**Setting the mean nearest-neighbour distance of TiAl (P4/mmm) through the choice of strain along [110] under uniaxial stress**

Using the unnamed code with PBEsol, we change the strain along [110] under uniaxial stress for TiAl (P4/mmm) until its mean nearest-neighbour distance lies within 0.0010 Å of 2.7907 Å. You can run the calculation at -2.4, -1.6, -0.8 and 0 %, but at no other setting.

A first calculation at 0 % yields 2.7978 Å.

The value so far is too high. Since stretching a crystal usually moves its atoms apart, the next setting is -1.6 %, which gives 2.7832 Å.

The linear estimate from the last two runs is about -0.78 %, so the next run is at -0.8 %, the closest available setting: 2.7905 Å.

That meets the target 2.7907 Å within the tolerance. Search complete after three runs.